The mean nearest-neighbour distance of crystals of space group I-4m2 and the choice of a crystal

Calculations with LDA in GPAW are used to find which of 8 crystals of space group I-4m2 has a mean nearest-neighbour distance of 2.216 Å, within 0.040 Å. They are made for one candidate at a time. The mean atomic mass is already known for all candidates. It is listed in the following table.

```
candidate    mean atomic mass (u)
Al2InAs2N                      55
ZrTiO4                         34
GeBiSbSe4                     103
Al2GaP3                        36
GeBiSbTe4                     131
LuYV2O8                        41
GeBi2Te2Se2                   129
GeBiSbS4                       76
```

The choice is guided by what earlier results show for crystals of space group I-4m2: a higher mean atomic mass usually comes with a larger mean nearest-neighbour distance.

First we calculate ZrTiO4, which gives 1.963 Å.

The value falls short, so we pick LuYV2O8, whose mean atomic mass is higher at 41 u. It yields 1.777 Å.

With LuYV2O8 the value moved the wrong way. The mean atomic mass guides the search, but it does not decide everything, and we carry on. Since the value is too low, the next candidate is GeBiSbS4, with a higher mean atomic mass of 76 u. Its result is 2.656 Å.

By a linear estimate the target should lie at a mean atomic mass of about 58 u. No remaining candidate is closer than Al2InAs2N, at 55 u, and its result is 2.235 Å.

Its result lies within the tolerance of the target, so this is the crystal sought, found after four runs.